We want to find the isotropic strain at which LuAgSe2 (R-3m) has a volume per atom of 25.4 Å³, give or take 0.3 Å³. The runs use PBEsol in the unnamed plane-wave code. We can run the calculation at -3.89, -0.87, 0 and +4.27 %, and at no other setting.

The search begins at 0 %, with a result of 22.3 Å³.

The result so far is too low, and a stretched lattice has more volume per atom. On that basis the search continues with +4.27 %, which returns 25.3 Å³. With this result inside the tolerance, the search is complete. It took two runs in total.